At which biaxial strain in the (0001) plane does the maximum zone-centre phonon frequency without LO shift of Rh3Si2 (P-3m1) come to 343 cm⁻¹, within 3 cm⁻¹? This is answered by r2SCAN calculations carried out in VASP. Runs are restricted to -2, -1, 0, +1 and +2 %, and no other settings can be used.

Starting at 0 %, the result is 367 cm⁻¹. Since the result is too high and one run does not show the direction, -1 % is tried next. The result is 382 cm⁻¹.

A linear estimate from the last two runs puts the target near +1.6 %. At +2 %, the closest setting available, 334 cm⁻¹ is obtained. Linear estimation from the last two runs gives about +1.4 %. The run is made at +1 %, the closest available, with the result 350 cm⁻¹. The search ends without a match. The results for +1 % and +2 %, which are adjacent settings, bracket 343 cm⁻¹, yet both fall outside the tolerance. +1 % comes closest, at 350 cm⁻¹. Linear interpolation places the target at roughly +1.4 %.